At which share of Zr replaced by Ti does the refractive index of ZrZnN2 (P3m1) come to 3.31, within 0.03? This question is addressed by PBEsol calculations performed with the unnamed code. The settings considered here are limited to 0, 33.3, 66.7 and 100 %.

An initial run at 33.3 % yields 3.12. The value so far is below the target. To establish the direction of change, a second run is made at 100 %, returning 3.50. A linear estimate from the two latest runs gives approximately 67 %. Running at the nearest available setting, 66.7 %, yields 3.31. The result agrees with 3.31 to within the tolerance, so the search ends here, after three runs in total.

The runs described above are listed below in the order in which they were carried out.

| share replaced (%) | long-wavelength refractive index |
|---|---|
| 33.3 | 3.12 |
| 100 | 3.50 |
| 66.7 | 3.31 |